At which biaxial strain in the (0001) plane does the minimum direct gap of WMoSeS3 (P3m1) come to 1.563 eV, within 0.010 eV? This was determined from GLLB-SC calculations performed in GPAW. The geometries were taken from earlier relaxations performed with PBE+D3(BJ). Runs are available at -1.5, -1, -0.5 and 0 % and at no other settings.

The first calculation, at 0 %, gave 1.356 eV. An extreme setting was used for the first run, and its value fell short of the target. The remaining candidates therefore all lay to one side of it. Moving to -1 % gave 1.562 eV. The result is within the tolerance, and no further runs were needed. In total the search took two runs.